We look for the biaxial strain in the (001) plane at which Si3GeO8 (Immm) has a density of 4.55 g/cm³, within 0.01 g/cm³, and run MACE-MPA-0 calculations in MACE to find it. The workflow accepts only 0, +0.75, +1.5 and +2.25 % as settings, so the answer has to come from this list.

Starting at 0 %, we obtain 4.64 g/cm³. So far the result is too high. We know that stretching a crystal usually lowers its density, so the next run uses +0.75 % and gives 4.58 g/cm³.

The last step goes the right way but not far enough, so we continue to +1.5 %. It gives 4.53 g/cm³. We find no setting that hits 4.55 g/cm³. The results for +0.75 % and +1.5 % sit on either side of it, both outside the tolerance. Of the two, +1.5 % is closer, with 4.53 g/cm³. A straight line through both results crosses 4.55 g/cm³ near +1.20 %.